Target for this series: a density of 3.972 g/cm³ for ScAl2GaN4 (P3m1), within 0.008 g/cm³, by adjusting the biaxial strain in the (0001) plane. Calculations are done with PET-MAD-S 1.6 in UPET 0.3.1. The accessible settings are limited to -1.5, -0.75, 0, +0.75 and +1.5 %, and the answer is therefore confined to these values.

At 0 %, the result was 4.013 g/cm³. Since the value so far is too high and stretching a crystal usually lowers its density, the search continued with +0.75 %. This run gave 3.974 g/cm³. The result agrees with the target of 3.972 g/cm³ within the tolerance, so no further runs are needed. The search took two runs.